Mean nearest-neighbour distance of ZrTe (Pnma) as a function of pressure

The mean nearest-neighbour distance of ZrTe (Pnma) was to be brought to 2.8743 Å, within 0.0010 Å, by choice of the pressure. The runs used MS-PBEl in VASP. No runs were possible between or beyond the listed settings, which were 0, 1, 2 and 3 GPa.

The first run, at 3 GPa, gave 2.8538 Å. So far the value had been too low. It is known that pressure usually brings the atoms closer together. On that basis 2 GPa was chosen next, and it gave 2.8605 Å. A linear estimate from the last two runs put the target at about -0.1 GPa. The run was made at 0 GPa, the nearest available, and gave 2.8746 Å. This was within the tolerance, and the search ended after three runs.

The table below records every run in the order in which it was carried out.

| pressure (GPa) | mean nearest-neighbour distance (Å) |
|---|---|
| 3 | 2.8538 |
| 2 | 2.8605 |
| 0 | 2.8746 |